### SiGe (zinc blende): matching a target bulk modulus by adjusting the share of Ge replaced by C

Our aim is a bulk modulus of 121 GPa for SiGe (zinc blende), within 7 GPa. The setting to vary is the share of Ge replaced by C, and each run is a PBEsol calculation in SIESTA. Runs can be done at 0, 25, 50, 75 and 100 %, but not at any setting in between or beyond.

The search begins at 100 %, with a result of 217 GPa.

The value from the first run, taken at one end of the settings, is too high. Settings on one side are all that is left to try. Next comes 75 %, giving 162 GPa.

From a straight line through the two latest results, the target should be reached at about 56 %. Running at 50 %, the nearest option, gives 122 GPa.

This result is close enough, so no further runs are needed.

All runs from this study are collected in the following table, from first to last.

```json
[
  {"share replaced (%)": 100, "bulk modulus (GPa)": 217},
  {"share replaced (%)": 75, "bulk modulus (GPa)": 162},
  {"share replaced (%)": 50, "bulk modulus (GPa)": 122}
]
```